The band gap of Zr3Si3N8 (R3) should come to 2.41 eV, within 0.01 eV. I searched for the biaxial strain in the (0001) plane that does this, using PBEsol in VASP. Keep in mind that the settings are limited to -4.5, -3, -1.5 and 0 %.

The starting point was -4.5 %, which gave 2.64 eV. The first run used a setting at one end of the range, and its value was too high. So only settings on one side are left. Next I tried -3 %. It gives 2.56 eV. A straight line through the last two runs reaches the target at about -0.2 %. The nearest available setting is 0 %. It gave 2.42 eV. This lies within the tolerance of the target. The search took three runs.

Below is each run I described, in the same order.

| strain (%) | band gap (eV) |
|---|---|
| -4.5 | 2.64 |
| -3 | 2.56 |
| 0 | 2.42 |